Using GPAW 26.7.0 at the PBE level, we search for the strain along [001] under uniaxial stress at which the volume per atom of LiCu2P2 (I4/mmm) equals 14.735 Å³ within 0.009 Å³. The set of settings at which runs were possible comprises -1.2, 0, +1.2 and +2.4 % and no others.

A first calculation is made at 0 %, giving 14.619 Å³.

The value obtained so far is too low. Since stretching a crystal usually gives it more volume, the next run used +2.4 %, which gave 14.739 Å³. The value thus meets the target of 14.735 Å³ within the stated tolerance, and the search ends here after two runs.